The task is to find, among 13 crystals of space group C2/m that contain copper, a crystal with a Young's modulus of 198.5 GPa, within 4.0 GPa. Candidates are calculated one at a time with EAM in LAMMPS. Previously calculated values of mean nearest-neighbour distance are as follows.

```
candidate,mean nearest-neighbour distance (Å)
CoNi2Cu,2.50
CoCu4,2.53
Co3NiCu2,2.51
Co2Cu2Ag,2.57
Al5Cu,2.80
Ta4Co7Cu,2.53
NiCu4,2.53
Cu2AgPt,2.64
Cu5Pt,2.53
CoCu2,2.52
NiCu7,2.55
NiCu6,2.54
Co2Cu4Ag,2.53
```

The choice of candidates follows a trend seen in earlier results for crystals of space group C2/m that contain copper, where a larger mean nearest-neighbour distance mostly goes with a lower Young's modulus.

The calculation for NiCu6, chosen first, gives a Young's modulus of 142.7 GPa. Too low. Moving to a smaller mean nearest-neighbour distance, the next candidate is CoNi2Cu (2.50 Å), with a result of 197.2 GPa. This lies inside the tolerance, which identifies this crystal as the one sought.